# AgTe3 (Im-3m): share of Te replaced by Se for a specified Debye temperature

At which share of Te replaced by Se does AgTe3 (Im-3m) have a Debye temperature of 180 K, within 3 K? This is determined with MACE-MPA-0 calculations in MACE. Calculations can be set up at 0, 33.3, 66.7 and 100 % and at no other settings.

A first calculation at 100 % yields 242 K. The first run already used a setting at the end of the range, and its value came out too high. That leaves only the settings on one side of it, so the next run uses 66.7 %. It gives 212 K. From a straight line through the last two points, the target lies near 31 %. At 33.3 %, the nearest setting, the result is 189 K. Not far enough yet. A run further on, at 0 %, gives 180 K. This is close enough to 180 K. The search is complete.